This search looks for the biaxial strain in the (001) plane that brings the volume per atom of BaSrRhO4 (I4mm) to 14.48 Å³ (tolerance 0.05 Å³). Calculations use PBEsol in VASP 6.6.1. The available settings are limited to -2.4, -1.2, 0, +1.2 and +2.4 %, and the answer must be sought among these.

The first run, at −2.4 %, gives 13.78 Å³. The value so far is too low. Since stretching a crystal usually gives it more volume, the next run uses −1.2 %, which gives 14.01 Å³.

From a straight line through the two latest results, the target should be near +1.3 %. At +1.2 %, the closest option, the result is 14.49 Å³. That meets the target: +1.2 % gives 14.49 Å³, after three runs.